## Setting the biaxial strain in the (010) plane to reach a wanted density for TiVSi4 (Amm2)

The task: find the biaxial strain in the (010) plane at which TiVSi4 (Amm2) has a density of 4.150 g/cm³, give or take 0.010 g/cm³. Each trial is a PET-OMat-S calculation run in UPET. The available settings are limited to -2.4, -1.2, 0, +1.2 and +2.4 %.

Our first try is at 0 %, and it comes out at 4.255 g/cm³.

The current value is too high, and stretching a crystal usually lowers its density. Both together point to +2.4 % as the next setting. Running it gives 4.148 g/cm³.

This meets the target of 4.150 g/cm³ within the tolerance, which took two runs in all.